The search asks which of 12 tantalum-doped crystals that contain carbon has a change in volume per atom of -0.805 %, within 0.060 %. The change in volume per atom is calculated with PBE in VASP, one candidate at a time. For each candidate, the distance to the site's neighbours is already available from earlier calculations and is collected in the table that follows.

```
candidate,crystal structure,defect,mean distance to neighbours (Å)
Zr4MoC5,R-3m,"Ta-doped, cell of 30 atoms",2.26
NbW2CN2,P3m1,"Ta-doped, cell of 24 atoms",2.27
Nb2C,CdI2 type,"Ta-doped, cell of 27 atoms",2.19
TiNb3Mo2C3,P3m1,"Ta-doped, cell of 36 atoms",2.16
TiSiC2,P3m1,"Ta-doped, cell of 36 atoms",2.05
HfNb3Al2C2,P3m1,"Ta-doped, cell of 32 atoms",2.18
Hf2Al4C5,R-3m,"Ta-doped, cell of 33 atoms",2.31
ZrHf3C4,R-3m,"Ta-doped, cell of 32 atoms",2.28
Hf4CN3,Pm-3m,"Ta-doped, cell of 32 atoms",2.27
V2CN,P4/mmm,"Ta-doped, cell of 32 atoms",2.13
ZrHf2C3,P-3m1,"Ta-doped, cell of 24 atoms",2.28
Zr3HfCN3,R3m,"Ta-doped, cell of 32 atoms",2.28
```

In earlier results for tantalum-doped crystals that contain carbon, a smaller change in volume per atom mostly appears together with a larger distance to the site's neighbours, and the search used this relation to decide which candidates to calculate.

Calculating Ta-doped TiNb3Mo2C3 first yields a change in volume per atom of 0.314 %. Being above the target, this calls for a larger distance to the site's neighbours. The next candidate is therefore Ta-doped Zr4MoC5, whose distance to the site's neighbours of 2.26 Å leads to -0.806 %. This crystal is therefore the one the search was looking for, found after two runs.